Target: formation energy = -2.244 eV/atom ± 0.090 eV/atom. Candidates: 13 crystals of space group P2/m. Method: PBEsol in VASP 6.6.1, one candidate per run.

The mean nearest-neighbour distance of each candidate is known from earlier calculations and is listed below.

```
candidate   mean nearest-neighbour distance (Å)
TiNb7N8                                   2.147
BaCaMg4As4                                2.755
CoNiPdPt                                  2.593
ScNb3                                     2.811
GaInTl2Se4                                2.798
Sc5InN6                                   2.227
Al2CuAg                                   2.668
FeCo2Pd                                   2.547
Ni5Si3Ge2                                 2.397
TiV3O8                                    1.903
ZrTi2NbN4                                 2.142
CoPdTe2Se2                                2.440
HfGe3O8                                   1.915
```

In earlier results for crystals of space group P2/m, the formation energy mostly rises with the mean nearest-neighbour distance: a larger mean nearest-neighbour distance goes with a higher formation energy. The candidates are chosen accordingly. The first run, on Ni5Si3Ge2, yields -0.312 eV/atom. The value is above the target, which calls for a smaller mean nearest-neighbour distance. TiV3O8, at 1.903 Å, gives -2.623 eV/atom. A straight line through the last two results puts the target at a mean nearest-neighbour distance of about 1.984 Å. Of the crystals left, HfGe3O8 comes nearest, with 1.915 Å, and gives -2.205 eV/atom. The tolerance is met, and this crystal is the one looked for. The search took three runs.